Calculations with PET-OMat-S+D3(BJ) in UPET are made, candidate by candidate, to find which of 13 crystals of space group P6_3mc reaches a shear modulus of 26.7 GPa within 1.0 GPa. The formation energy of each candidate is known from earlier calculations and is listed below.

| candidate | formation energy (eV/atom) |
|---|---|
| TaGaC2 | 0.3219 |
| In3As2P | −0.1632 |
| SiSnC2 | 0.3560 |
| VInC2 | 0.7122 |
| NbInC2 | 0.6041 |
| GaInS2 | −0.6304 |
| GaInSe2 | −0.4984 |
| Al3As2P | −0.4550 |
| ZnPbTe2 | −0.1755 |
| GeSeS | −0.2375 |
| Al2SeS | −0.7725 |
| TaInC2 | 0.5117 |
| Ga2TeSe | −0.4078 |

The choice is guided by earlier results for crystals of space group P6_3mc, in which a higher formation energy mostly came with a higher shear modulus.

The shear modulus of VInC2, taken first, comes out as 38.1 GPa. With the result too high, TaInC2 is calculated next, as its formation energy of 0.5117 eV/atom is lower. The value obtained is 44.1 GPa. A step away from the target is seen for TaInC2, against the rule of thumb. The formation energy is thus not all that matters. The search is resumed. A lower formation energy is sought because the last value is too high. The candidate TaGaC2 (0.3219 eV/atom) is taken and gives 52.2 GPa. Contrary to the rule of thumb, the value for TaGaC2 lies further from the target. The formation energy is therefore not the only factor, and the search goes on. As the last value lies above the target, In3As2P, with a lower formation energy of −0.1632 eV/atom, follows. It yields 26.2 GPa. The target of 26.7 GPa is met, so this is the crystal that was looked for.